This section looks for the share of Bi replaced by Sb that gives Bi2S2O (P4/nmm) a lattice parameter a of 3.908 Å, within 0.003 Å. All runs use LDA in CP2K. Calculations are available only at 0, 5, 12.5 and 25 %.

A first calculation at 25 % yields 3.900 Å. The first run used an extreme setting. Its value was too low. Only settings on one side remain. The next run uses 5 %. It gives 3.920 Å.

A linear estimate gives about 17.0 %. The run is made at 12.5 %, as close as the settings allow. The result is 3.914 Å. Between 12.5 % and 25 % there is no further setting. Their results enclose the target of 3.908 Å. Neither lies within the tolerance. 12.5 % is closest, with 3.914 Å. The target would be reached at about 17.9 % on a straight line.